We search for the strain along [0001] under uniaxial stress that brings the electron mean free path at 300 K of CuPt (R-3m) to 28.3 nm, allowing 0.3 nm, using PBEsol in the unnamed code. Runs are possible only at 0, +1.5, +3 and +4.5 %, so the answer is limited to these settings.

Starting from +1.5 %, the calculation returns 27.2 nm. This is too low, and one run does not show which way to go. A second run at +3 % gives 25.5 nm.

A straight line through the last two runs reaches the target at about +0.5 %. The nearest available setting is 0 %, which gives 28.5 nm. With this, the target is met and the search is complete.

Every run described above appears in the following table, in order of execution.

```
strain (%)  electron mean free path at 300 K (nm)
1.5                                          27.2
3                                            25.5
0                                            28.5
```